Search over biaxial strain in the (111) plane for a given density in Rb2MnF6 (Fm-3m)

Calculations with AM05 in SIESTA serve to determine the biaxial strain in the (111) plane at which Rb2MnF6 (Fm-3m) reaches a density of 3.464 g/cm³, within 0.006 g/cm³. The accessible settings are limited to -1.6, -0.8, 0, +0.8 and +1.6 %, and no intermediate values can be run.

At 0 %, the first run gives 3.533 g/cm³. At this stage the value is too high. Given that stretching a crystal usually lowers its density, +0.8 % is the setting to try next, and it gives 3.495 g/cm³. From a linear estimate through the last two runs, the target lies near +1.45 %. The run at +1.6 %, the closest available, gives 3.462 g/cm³. This meets the target of 3.464 g/cm³ within the tolerance, and no further runs are needed after three runs.